At which share of As replaced by P does the transverse speed of sound of K2NaAlAs2 (Ibam) reach 2.41 km/s, within 0.03 km/s? Calculations with PBE in the unnamed plane-wave code answer this. Calculations can be done for 0, 25, 50, 75 and 100 % and for no other setting.

The search begins with a run at 0 %, which gives 2.29 km/s.

The first run at an extreme setting gave a value that was too low. This leaves settings on one side only. We therefore try 25 %. The result is 2.39 km/s. This falls within the tolerance of the target value, 2.41 km/s. The search ends after two runs.